## Target volume per atom of BaSe2 (C2/c): determination of the share of Se replaced by S

Calculations with WC in SIESTA determine the share of Se replaced by S at which the volume per atom of BaSe2 (C2/c) comes to 28.68 Å³, within 0.20 Å³. Calculations are available only at 0, 25, 62.5, 87.5 and 100 %.

A first run at 62.5 % yields 29.98 Å³.

This is too high, and one run does not show which way to go, so a second run follows at 100 %. It gives 28.57 Å³. The result is within the tolerance, so the search stops here, after two runs.